We now ask which of 9 crystals of space group Pmn2_1 that contain sulfur has a density of 3.89 g/cm³, within 0.07 g/cm³, calculating the density for one candidate at a time with r2SCAN in VASP. As a guide, the following table gives the known mean atomic mass of each candidate.

<table>
<tr><th>candidate</th><th>mean atomic mass (u)</th></tr>
<tr><td>CdHgS2</td><td>94.3</td></tr>
<tr><td>MnCu2GeS4</td><td>47.9</td></tr>
<tr><td>Li2CdSnS4</td><td>46.7</td></tr>
<tr><td>CdCu2GeS4</td><td>55.0</td></tr>
<tr><td>ZnCu2GeSe2S2</td><td>60.9</td></tr>
<tr><td>InAgS2</td><td>71.7</td></tr>
<tr><td>Cd2SeS</td><td>84.0</td></tr>
<tr><td>Cd2TeS</td><td>96.1</td></tr>
<tr><td>AlCuS2</td><td>38.7</td></tr>
</table>

For crystals of space group Pmn2_1 that contain sulfur, earlier results suggest that the mean atomic mass and the density tend to rise together: a higher mean atomic mass mostly comes with a higher density. This helps us choose among the candidates. For the first candidate, InAgS2, the density comes to 4.77 g/cm³. This is too high, so a crystal with a lower mean atomic mass is chosen next: Li2CdSnS4, with a mean atomic mass of 46.7 u. It gives 3.40 g/cm³. By a linear estimate from the last two results, the target should lie at a mean atomic mass of about 55.6 u. The candidate left that comes nearest is CdCu2GeS4, with 55.0 u, and its result is 4.61 g/cm³. A linear estimate from the last two results places the target near a mean atomic mass of 50.1 u. Among those left, MnCu2GeS4 comes closest with 47.9 u, and the calculation gives 4.18 g/cm³. So the search comes to an end without finding the crystal. If the guiding rule holds, its mean atomic mass ought to lie between 46.7 u and 47.9 u, and the results gathered so far agree with that, but no candidate we have not yet tried has a mean atomic mass in this range. The closest value we obtained was 4.18 g/cm³, for MnCu2GeS4.